Finding a crystal with a chosen effective electron mass among crystals of three elements

Which of 13 crystals of three elements has an effective electron mass of 0.129 mₑ, within 0.030 mₑ? To answer this, candidates are calculated one after another with PBEsol in VASP.

Earlier calculations provide the minimum direct gap of each candidate, as listed below.

```
candidate     structure  minimum direct gap (eV)
SnSiO4            I-4m2                    2.705
Ca2SeS           P4/mmm                    1.997
LaScO3              R32                    3.950
BaHfN2              R3m                    2.224
HfGeO4             P312                    4.480
HfRhBi     half-Heusler                    0.302
NaYbTe2            R-3m                    2.251
GeSnSe4             I-4                    1.143
MgZn2S3           I-4m2                    2.388
Ca2TeO5            C2/c                    2.708
ZrHfO4             Pban                    4.282
AlCuO2         P6_3/mmc                    2.521
Hf2N2O             C2/m                    2.212
```

The choice was guided by earlier results for crystals of three elements, among which those with a larger minimum direct gap mostly also have a larger effective electron mass.

The first candidate is Hf2N2O, and its effective electron mass comes out as 1.346 mₑ. The result is above the target, so we choose a crystal with a smaller minimum direct gap, namely GeSnSe4 (1.143 eV). It gives 0.185 mₑ. This is too high, so a crystal with a smaller minimum direct gap is next: HfRhBi, whose minimum direct gap is 0.302 eV. It gives 0.122 mₑ. The search stopped here, since this crystal gives the required value within the tolerance.